Which of 11 films with (100) faces reaches an ionisation energy of 4.87 eV, within 0.09 eV? Candidates are calculated one after another with PBE+D3 in CP2K 2026.2. Crystal structures were relaxed beforehand with PBEsol.

The table lists the band gap of every candidate, taken from earlier calculations.

| candidate | crystal structure | film | band gap (eV) |
|---|---|---|---|
| Li2GeO3(100) | Cmc2_1 | 9.6 Å | 3.769 |
| AlGaO3(100) | C2/m | 5.8 Å | 3.122 |
| BaPbO3(100) | I4/mcm | 6.0 Å | 0.829 |
| HgTe(100) | zinc blende | 11.5 Å | 0.698 |
| Ga2O3(100) | C2/m | 11.9 Å | 2.222 |
| SiO2(100) | I4_1/amd | 5.3 Å | 3.971 |
| Mg5Zn2O7(100) | C2/m | 9.4 Å | 2.030 |
| GaAlSb2(100) | P-4m2 | 10.9 Å | 0.495 |
| AlIn2Sb3(100) | I-4m2 | 9.1 Å | 0.731 |
| KHS(100) | P2_1/m | 8.4 Å | 2.986 |
| MgSiN2(100) | Pna2_1 | 7.9 Å | 2.198 |

For films with (100) faces, earlier results link a larger band gap to a higher ionisation energy in most cases. This trend guides which candidate comes next. Candidate one, SiO2(100), yields 6.78 eV. The result is above target. Next is Mg5Zn2O7(100), with a smaller band gap of 2.030 eV, giving 4.57 eV. Estimating linearly, the target corresponds to a band gap of about 2.293 eV. Ga2O3(100), at 2.222 eV, is run next and gives 7.06 eV. The value is too high. MgSiN2(100), whose band gap is smaller at 2.198 eV, gives 4.87 eV. This is close enough to 4.87 eV. The crystal sought has been found after four runs.